Which of 9 crystals that contain gallium has a volume per atom of 15.52 Å³, within 0.30 Å³? Each candidate is calculated in turn. The calculations use PBE+U in VASP.

The mean atomic mass of every candidate is already known. It is listed below.

| candidate | structure | mean atomic mass (u) |
|---|---|---|
| Eu3Ga6Co7Ni2 | Amm2 | 78.0 |
| EuGa9Fe2 | P6/mmm | 74.3 |
| TaMnGaO5 | C2/c | 48.2 |
| GaTl2NiF7 | Imma | 60.9 |
| EuAl2Ga2O7 | C2/c | 38.1 |
| GdGa9Ni2 | P6/mmm | 75.2 |
| SmEu2Ga11 | C2/m | 87.2 |
| GdGa4Fe9B | I4/mcm | 63.3 |
| EuGaBi4 | Pnma | 176.3 |

Earlier results for crystals that contain gallium show a trend. Those with a higher mean atomic mass mostly have a larger volume per atom. This guides the choice. The rule applies only to crystals that contain gallium.

1. The search starts with EuGa9Fe2. The result is 17.76 Å³.
2. That is too high. The next candidate has a lower mean atomic mass. It is GaTl2NiF7, with a mean atomic mass of 60.9 u. It gives 15.72 Å³.

The match is found. The search ends here, after two runs.